The work function of films that contain copper: a targeted search

Calculations with PBEsol in VASP 6.6.1 are used to identify which of 13 films that contain copper has a work function of 4.53 eV, within 0.05 eV. The candidates are treated one at a time.

Values of the mean nearest-neighbour distance, known from earlier calculations, are tabulated below for all candidates.

| candidate | crystal structure | film | mean nearest-neighbour distance (Å) |
|---|---|---|---|
| CoCu(100) | C2/m | 16.2 Å | 2.3999 |
| CuAgO4(110) | Imma | 8.1 Å | 1.8273 |
| In4Cu(110) | Ccce | 8.2 Å | 2.5869 |
| Co2CuSi3(111) | – | 12 Å, Cu at the surface | 2.2677 |
| Cu2As(100) | P4/nmm | 7.5 Å | 2.4230 |
| Hf2NiCu(010) | Amm2 | 8.1 Å | 2.5584 |
| AlCoCu(110) | half-Heusler | 3.9 Å | 2.3592 |
| AlCu(11-20) | WC type | 9.7 Å | 2.4812 |
| Cu2Pt(001) | I4/mmm | 14.7 Å | 2.5293 |
| NiCu2Sn(100) | Pmn2_1 | 8.5 Å | 2.5513 |
| Zr2CuPt(110) | – | 9 Å, Cu at the surface | 2.7049 |
| CuAuTe(010) | Cmcm | 13.3 Å | 2.5574 |
| CuPt(11-20) | R-3m | 6.8 Å | 2.5551 |

Within films that contain copper, earlier results show a smaller work function mostly accompanying a larger mean nearest-neighbour distance, which guides the selection. The search begins with AlCu(11-20), which gives 4.13 eV. This is too low, so a crystal with a smaller mean nearest-neighbour distance is taken next: AlCoCu(110), whose mean nearest-neighbour distance is 2.3592 Å. It gives 4.37 eV. A straight line through the last two results puts the target at a mean nearest-neighbour distance of about 2.2779 Å. Co2CuSi3(111) comes nearest among those left, at 2.2677 Å. It gives 4.57 eV. This crystal is therefore the one sought, and the search ends.